At which biaxial strain in the (010) plane does the Fermi velocity of FeNiPdPt (Pmmm) come to 3.37 ×10⁵ m/s, within 0.01 ×10⁵ m/s? This question is addressed by PBE calculations performed with SIESTA 5.4.2. Structural relaxation was carried out beforehand at the PBEsol level. Runs are available exclusively at -4.5, -3, -1.5 and 0 %, and no intermediate settings were examined.

The search begins at 0 %, where the value is 3.44 ×10⁵ m/s. The starting setting lay at the end of the available range and produced a value that was too high. Only settings on one side are thus admissible, and −1.5 %, tested next, gives 3.37 ×10⁵ m/s. This value meets the target within the tolerance, and no further calculations are required.